### A target maximum zone-centre phonon frequency without LO shift among crystals of four elements

Which of 11 crystals of four elements comes to a maximum zone-centre phonon frequency without LO shift of 975.0 cm⁻¹, within 30.0 cm⁻¹, is found by calculating the candidates one after another with PBE in the unnamed plane-wave code. For each of the candidates, the bulk modulus is known from previous calculations:

```
candidate,bulk modulus (GPa)
HfSi2SnO8 (I-4m2),195.1
LaGaB2O6 (R3),101.0
GaCd2CuS4 (I-42m),62.1
ZrHfCN (Pmn2_1),233.5
Ba2ZrSnO6 (P4/mmm),142.8
GdCdHgPt (F-43m),83.0
Li2CdSiSe4 (I-4),32.9
Ga2InCuO4 (P-6m2),135.8
Al4As2PN (Cm),84.9
Ti2NiIrGe2 (Pmn2_1),171.2
CdPb2TeSe2 (Immm),46.4
```

Among crystals of four elements, a higher bulk modulus has mostly gone together with a higher maximum zone-centre phonon frequency without LO shift in earlier results, and the search makes use of this. The calculation for Ba2ZrSnO6, the first candidate, gives 678.1 cm⁻¹. This is too low, so the next candidate should have a higher bulk modulus: HfSi2SnO8, with 195.1 GPa. It gives 963.8 cm⁻¹. The calculation for HfSi2SnO8 gives 963.8 cm⁻¹, close enough to 975.0 cm⁻¹, and the search ends after two runs.